I want to find, among 12 crystals of space group P4/mmm, one with a heat capacity at 300 K of 17.77 J/(K·mol of atoms), within 0.30 J/(K·mol of atoms). I compute the candidates one after another with LDA in VASP. Earlier calculations give the following volume per atom for the candidates.

\begin{tabular}{lr}
\hline
candidate & volume per atom (Å³) \\
\hline
ScAlN2 & 9.7 \\
MnFe & 9.8 \\
NiIrSi4 & 14.0 \\
IrRu & 13.5 \\
CaLa & 35.0 \\
Sc2AsP & 18.5 \\
HfTiH4 & 7.6 \\
K2HCl & 25.9 \\
Ba2SeS & 32.6 \\
TiAlN2 & 8.7 \\
K4SeS & 32.9 \\
AuPd & 15.4 \\
\hline
\end{tabular}

For crystals of space group P4/mmm, earlier results show the volume per atom and the heat capacity at 300 K mostly rising together: a larger volume per atom, a higher heat capacity at 300 K. I choose the candidates with this in mind.

I start with HfTiH4. Its heat capacity at 300 K comes out as 9.48 J/(K·mol of atoms). The last value is too low. I continue with Ba2SeS, whose volume per atom of 32.6 Å³ is larger, and get 24.62 J/(K·mol of atoms). The linear estimate points to a volume per atom of about 21.3 Å³. I take Sc2AsP, whose volume per atom of 18.5 Å³ is nearest among the remaining ones, and get 22.77 J/(K·mol of atoms). The last value is too high. I continue with TiAlN2, whose volume per atom of 8.7 Å³ is smaller, and get 17.65 J/(K·mol of atoms). That matches the target of 17.77 J/(K·mol of atoms) within the tolerance, and I stop after four runs.